The aim was to find the biaxial strain in the (0001) plane for which MgZn2CdO4 (P3m1) has a density of 5.300 g/cm³, to a tolerance of 0.008 g/cm³. Calculations were carried out with PBEsol in VASP 6.6.1. Runs are available at -1.5, -0.75, 0, +0.75 and +1.5 % and at no other settings.

We began at 0 %, which yielded 5.343 g/cm³. The value obtained so far was too high. Since stretching a crystal usually lowers its density, the next run used +1.5 %, which gave 5.269 g/cm³. The last two results, joined by a straight line, point to about +0.87 %. A calculation at the nearest available setting, +0.75 %, gave 5.305 g/cm³. The result is within the tolerance, and no further runs were needed. In total the search took three runs.